## Looking for the right maximum zone-centre phonon frequency without LO shift among crystals of space group P-43m

Which of 12 crystals of space group P-43m has a maximum zone-centre phonon frequency without LO shift of 277.6 cm⁻¹, within 10.0 cm⁻¹? To find out, we calculate the maximum zone-centre phonon frequency without LO shift with r2SCAN in the unnamed code, one candidate at a time. From previous calculations, the candidates have these values of volume per atom:

```
candidate,volume per atom (Å³)
Sn7C,29.737
Ga4Sb3P,26.486
GeSn4C3,18.891
Mg3ZnTe4,32.456
Si5Ge3,21.015
In7Au4Sn,23.765
In7Au4Pd,22.861
Al3InAs4,24.140
Mg3ZnS4,21.888
Ga4PN3,13.364
TaCu3Se4,22.745
AlIn3As4,26.928
```

Among crystals of space group P-43m, a larger volume per atom has mostly gone together with a lower maximum zone-centre phonon frequency without LO shift in earlier results. That helps decide which candidate to try.

The first candidate is Ga4Sb3P, with a maximum zone-centre phonon frequency without LO shift of 309.0 cm⁻¹.

That is too high, so the next pick has a larger volume per atom: AlIn3As4, at 26.928 Å³. It gives 328.0 cm⁻¹.

The result for AlIn3As4 moved away from the target, against the rule of thumb, so the volume per atom is not all that counts. The search goes on. Since the value is too high, we try Sn7C, which has a larger volume per atom (29.737 Å³). It gives 426.5 cm⁻¹.

Sn7C breaks the rule of thumb. Its result lies further from the target, which shows that the volume per atom alone does not decide the outcome. Since the value was above the target, the search moved to a larger volume per atom with Mg3ZnTe4, at 32.456 Å³, which gave 275.1 cm⁻¹.

That settles it: this crystal is the one we were after.